**How the biaxial strain in the (100) plane controls the in-plane stress of Zn2GaCuTe4 (I-42m)**

Using the unnamed code and PBEsol, we look for the biaxial strain in the (100) plane at which the calculated in-plane stress of Zn2GaCuTe4 (I-42m) equals −1.135 GPa, allowing a deviation of 0.100 GPa. You are limited to the settings -1.6, -0.8, +0.8 and +1.6 %, and no runs can be made at values in between.

As a starting point we take +1.6 %, and the result is 1.056 GPa. Since the value is too high and more stretching needs more tensile stress, there is no need to test settings on the other side. The next run, at +0.8 %, produces 0.543 GPa. Fitting a straight line through the last two runs, we expect the target at about −1.82 %, so the next run is at −1.6 %, the nearest possible setting. It gives −1.180 GPa. The result is within the accepted tolerance, so we can stop.